At which strain along [001] under uniaxial stress does the mean nearest-neighbour distance of Mg2Pb (antifluorite) reach 2.985 Å, within 0.001 Å? This is answered here by calculations with PET-OMat-S in UPET. For reference, the available settings are -3, -1.5, 0, +1.5 and +3 %, and no others.

The first run, at +3 %, gives 3.006 Å. A value that is too high calls for a change of setting, and stretching a crystal usually moves its atoms apart. The next choice is 0 %, with a result of 2.993 Å. From the last two runs, a linear estimate gives roughly -1.8 %. The next run is at -1.5 %, the nearest available setting, with a result of 2.985 Å. That is close enough to the target of 2.985 Å, and the search stops here.